## Matching a required minimum direct gap within crystals that contain sulfur

Target: minimum direct gap of 1.110 eV (tolerance 0.060 eV). Candidates: 14 crystals that contain sulfur. Method: PBE+D3(BJ), CP2K 2026.2, one candidate per run. Input structures: relaxed with r2SCAN.

The candidates and their known mean atomic mass:

```
candidate,mean atomic mass (u)
Cd3Se2S (R3),88
Mg3TeSeS (P3m1),52
AgGaS2 (I-42d),60
Zn3TeSeS (P3m1),72
K5CuS3 (P-62m),39
Zn2CdHg2S5 (Imm2),80
LiInS2 (I-42d),46
K5LiS3 (P-62m),33
Mg2Hg2SeS3 (R3m),78
Zn3SeS2 (P3m1),57
MgCd2HgS4 (Cm),72
K5NaS3 (P-62m),35
Cd3SeS2 (P3m1),80
Li4Cd2GeSnS8 (Pm),44
```

Trend used for selection, valid for crystals that contain sulfur: a higher mean atomic mass usually goes with a smaller minimum direct gap, according to earlier results.

1. The search starts with K5NaS3, which gives 1.449 eV.
2. Above target. A candidate with a higher mean atomic mass is taken: LiInS2, mean atomic mass = 46 u, giving 2.212 eV.
3. With LiInS2, the search moved away from the target, showing that mean atomic mass is not all that counts. Since the value is above the target, Zn2CdHg2S5 is chosen for its higher mean atomic mass (80 u). Result: 0.597 eV.
4. The value is too low. AgGaS2, whose mean atomic mass is lower at 60 u, is calculated next and gives 1.082 eV.

The result matches 1.110 eV, so this crystal is the one sought. The search ends after four runs.